This search runs through 13 crystals of space group Pm that contain nitrogen, one PET-OMat-S calculation in UPET at a time, until a bulk modulus of 34.81 GPa, within 7.00 GPa, turns up.

Earlier calculations already give the formation energy of each candidate, listed below.

| candidate | formation energy (eV/atom) |
|---|---|
| Al4In4P3N5 | -0.39 |
| AlInB2N4 | -0.61 |
| Y3Sc4AlN8 | -1.71 |
| Zr3HfNb2C3N3 | -1.26 |
| Ga3InAs2N2 | -0.11 |
| YScGa2N4 | -1.00 |
| SiGeSnN4 | -0.26 |
| GaInSbN | 0.08 |
| HfTiN | -1.31 |
| ScAl2GaN4 | -1.23 |
| Ta4W2CN5 | -0.80 |
| Y4Sc2InBN8 | -1.34 |
| AlIn2PN2 | -0.19 |

Earlier results for crystals of space group Pm that contain nitrogen show that those with a higher formation energy mostly have a lower bulk modulus. This trend guides the choice of candidates.

The first candidate is AlInB2N4, and its bulk modulus comes out at 176.14 GPa. Too high. We turn to GaInSbN, whose formation energy is higher at 0.08 eV/atom, and obtain 31.26 GPa. This crystal fits the target, and the search finishes after two runs.